## Finding a target formation energy among crystals that contain aluminium

Candidates come from a set of 11 crystals that contain aluminium, and SevenNet-l3i5 calculations in SevenNet give the formation energy of each in turn until one reaches −1.10 eV/atom, within 0.04 eV/atom. For each candidate, earlier calculations supply the volume per atom, shown in the table that follows.

| candidate | volume per atom (Å³) |
|---|---|
| AlRh (CsCl type) | 13.6 |
| Al4Ni3Pt (Pm) | 12.9 |
| Zr5AlSiC3 (R3m) | 16.2 |
| AlGaCoPd (P4mm) | 13.4 |
| Al6PN5 (Cm) | 11.9 |
| TiAlBi2O6 (Fm-3m) | 11.6 |
| CaLiAlCu (F-43m) | 18.1 |
| AlPd2Ge (C222) | 15.7 |
| Sc3Al2InN6 (Cm) | 10.8 |
| GaAlAs2 (P3m1) | 23.7 |
| Al2In2Sb3P (Pmm2) | 30.4 |

The search draws on earlier results for crystals that contain aluminium, which show that a larger volume per atom mostly comes with a higher formation energy.

1. The search begins with Al4Ni3Pt. Its formation energy comes out at −0.72 eV/atom.
2. The result lies above the target. We move to a smaller volume per atom and take Sc3Al2InN6 (10.8 Å³), which yields −1.24 eV/atom.
3. A linear estimate from the last two results points to a volume per atom near 11.4 Å³. The closest remaining candidate is TiAlBi2O6, at 11.6 Å³, and it yields −1.99 eV/atom.
4. With TiAlBi2O6, the result moves the wrong way despite the rule of thumb. Other factors besides the volume per atom matter, and the search goes on. Since the value is too low, the next choice is Al6PN5, with a larger volume per atom of 11.9 Å³. The calculation returns −1.13 eV/atom.

The search therefore ends with this crystal as the one sought.